At which number of layers does the band gap of BN (P-6m2) reach 4.30 eV, within 0.02 eV? Calculations with LDA in FLEUR MaX-R8.1 answer this. We take the structures as relaxed with rev-vdW-DF2 and do not relax them again. Each candidate setting must come from this list: 1, 2, 3 and 4 layers.

We start at 4 layers and obtain 4.16 eV.

No setting lies past the first one, and that first run gives a value that is too low. The search therefore turns to the remaining side and tries 2 layers, which produces 4.29 eV. This result lies close enough to the target of 4.30 eV, and the search ends after two runs.